Finding the strain along [100] under uniaxial stress that gives FeNi (P4/mmm) a target mean nearest-neighbour distance

Goal: a mean nearest-neighbour distance of 2.464 Å for FeNi (P4/mmm), within 0.001 Å, by varying the strain along [100] under uniaxial stress. All runs use PBEsol in GPAW. Runs are possible only at -0.75, 0, +0.75 and +1.5 %.

A first run at 0 % yields 2.482 Å.

It is known that stretching a crystal usually moves its atoms apart. As the value so far is too high, -0.75 % is chosen next and yields 2.464 Å.

This is within the tolerance, so the search ends.